# Finding the strain along [100] under uniaxial stress that gives Ta2NbVO10 (Pm) the wanted band gap

Calculations with VASP at the r2SCAN level are employed to determine the strain along [100] under uniaxial stress at which the band gap of Ta2NbVO10 (Pm) equals 1.77 eV within 0.01 eV. Only the settings 0, +1, +2 and +3 % are accessible to the calculations, which restricts the comparison to these points.

A calculation at 0 % provides the starting value of 1.73 eV.

A value that is too low at the very end of the range leaves only the settings on one side to be tried, and the search accordingly moved to +1 %, where the result was 1.76 eV.

This lies within the tolerance, and the search ended there.